**NaCl (rock salt): finding the pressure that gives a wanted volume per atom**

The question is which pressure gives NaCl (rock salt) a volume per atom of 19.55 Å³, within 0.20 Å³. It was answered by calculations with PBE in CP2K. Bear in mind that we can only look at 0, 2, 4, 6 and 8 GPa, since those are the settings for which runs can be done here.

The first run, at 4 GPa, gives 20.38 Å³. The value so far is too high. Since pressure lowers the volume per atom, the next setting to try is 6 GPa, which gives 19.49 Å³. This is within the tolerance of the target, so the search stops here after two runs. Interpolation between the runs gives about 5.87 GPa as the setting for exactly 19.55 Å³.